Search over strain along [100] under uniaxial stress for a target density in LiMoP2O8 (P2_1/c)

Using CHGNet 0.3.0 in the chgnet package, we searched for the strain along [100] under uniaxial stress that brings the density of LiMoP2O8 (P2_1/c) to 3.22 g/cm³, with a tolerance of 0.01 g/cm³. Our runs are restricted to -4.5, -3, -1.5 and 0 %, which means any answer must come from among these points.

At 0 %, the first calculation returned 3.20 g/cm³.
Since stretching a crystal usually lowers its density, and the value found so far was too low, the search shifted to -1.5 %, where the result was 3.22 g/cm³.
This lies within the tolerance, so the search ended here after two runs.